Among 13 crystals of space group R3m, the aim is a maximum zone-centre phonon frequency without LO shift of 474.27 cm⁻¹ (tolerance 20.00 cm⁻¹). Candidates are calculated one by one using PET-OMat-S in UPET 0.3.1.

The following table gives the known mean atomic mass of every candidate.

| candidate | mean atomic mass (u) |
|---|---|
| InCuSe2 | 84 |
| Ga7As5P2 | 66 |
| In3B2As5 | 74 |
| GeSnSeS | 76 |
| Ge5Sn2C | 77 |
| ZrTi3MoN5 | 40 |
| GaIn3As3N | 82 |
| VGaGeC | 51 |
| AlCoNi2 | 51 |
| Fe2Pt2SnSb | 124 |
| LaCrFeO4 | 44 |
| Al4InP4N | 36 |
| In5Sb4N | 108 |

The choice of the next candidate follows a trend seen in earlier results for crystals of space group R3m: a higher mean atomic mass mostly accompanies a lower maximum zone-centre phonon frequency without LO shift.

We start with In3B2As5, which gives 624.47 cm⁻¹.

The result exceeds the target. We turn to InCuSe2, whose mean atomic mass is higher at 84 u, and obtain 217.97 cm⁻¹.

From a straight line through the latest two points, the target corresponds to a mean atomic mass of about 78 u. We calculate Ge5Sn2C (77 u), the closest match, and obtain 561.93 cm⁻¹.

To lower the result, the search moves to a higher mean atomic mass with GaIn3As3N (82 u), which gives 478.11 cm⁻¹.

No further candidates need to be examined, since this crystal meets the tolerance.